Selection of crystals of space group Imm2 by net spin moment per atom

The question addressed here is which of 11 crystals of space group Imm2 has a net spin moment per atom of 0.36 μB, within 0.03 μB. The net spin moment per atom is calculated for one candidate at a time with PBEsol in GPAW. The mean nearest-neighbour distances of the candidates are known from previous calculations and are given below.

\begin{tabular}{lr}
\hline
candidate & mean nearest-neighbour distance (Å) \\
\hline
ScTa2VO8 & 1.9755 \\
CoCuAg & 2.5651 \\
Zn2CrGe2 & 2.4312 \\
ZnFe2Co3O8 & 1.9120 \\
CrHg2Ge2 & 2.6454 \\
HfIn2Cu2SnO8 & 2.0462 \\
MnZnCdSe3 & 2.5000 \\
HfAl2Cu2SnO8 & 1.9646 \\
Hf2TiVO8 & 1.9542 \\
AlCo2Cu2 & 2.4658 \\
CoNiCu2 & 2.4642 \\
\hline
\end{tabular}

The choice of candidates rests on earlier findings for crystals of space group Imm2, according to which their mean nearest-neighbour distances and net spin moments per atom mostly increase together. The first calculation concerns CoCuAg and yields a net spin moment per atom of 0.54 μB. Because this value is above the target, the next calculation concerns Zn2CrGe2, whose mean nearest-neighbour distance is smaller, at 2.4312 Å. It returns 0.36 μB. With this value the search is complete, as this crystal meets the requirement.